I tried to determine the strain along [1-100] under uniaxial stress at which Zr2NiPtSn2 (R3m) reaches a density of 8.868 g/cm³, allowing a deviation of 0.010 g/cm³. All runs were done with PBE in VASP 6.6.1. Only -3, -1.5, 0, +1.5 and +3 % could be used as settings in my runs.

For a starting point I chose 0 %. This gave 8.995 g/cm³.

The value so far was too high. Since stretching a crystal usually lowers its density, I moved to +3 %, which gave 8.874 g/cm³. The result is within the tolerance, which ended the search after two runs.